We look for a crystal with a maximum atomic spin moment of 0.963 μB, allowing 0.100 μB. There are 15 candidates, all films that contain nickel. The calculations use PBE in Quantum ESPRESSO 7.5, one candidate at a time. Each candidate has a known density of states near the Fermi level from earlier calculations. See the table.

| candidate | crystal structure | film | DOS within 0.2 eV of the Fermi level (states/eV per atom) |
|---|---|---|---|
| FeNi6(100) | C2/m | 4.1 Å | 1.520 |
| V3Ni2Pt4(001) | – | 13 Å, Ni at the surface | 1.199 |
| CoNiCuSn(010) | P2_1/m | 8.6 Å | 0.989 |
| Fe5Ni(010) | Cmmm | 6.0 Å | 1.147 |
| FeCo2Ni2Mo(001) | – | 12 Å, Mo at the surface | 1.153 |
| MnNi2Ge2(001) | Cmcm | 5.0 Å | 1.000 |
| CrNiTe2(010) | Imm2 | 11.4 Å | 0.705 |
| NiPt(10-10) | R-3m | 5.5 Å | 1.667 |
| Fe2Ni(001) | I4/mmm | 5.6 Å | 1.023 |
| Ni3Cu3Pd2(111) | – | 8 Å, Cu at the surface | 1.248 |
| Co2NiIr(100) | P2_1/m | 5.1 Å | 1.242 |
| CoNiCu(010) | Imm2 | 9.0 Å | 1.220 |
| Fe3Ni3Pt2(111) | – | 9 Å, Ni at the surface | 0.980 |
| Fe3Ni2Pt(100) | Cmmm | 7.3 Å | 1.097 |
| Mn2NiAu(110) | P4/mmm | 6.3 Å | 0.640 |

Earlier results for films that contain nickel help here. In these, the maximum atomic spin moment is mostly smaller when the density of states near the Fermi level is higher.

Fe3Ni3Pt2(111) is calculated first. Its maximum atomic spin moment is 2.909 μB. This is too high, so we need a higher density of states near the Fermi level. NiPt(10-10) has 1.667 states/eV per atom. Its result is 0.914 μB. This crystal fits. The search stops here.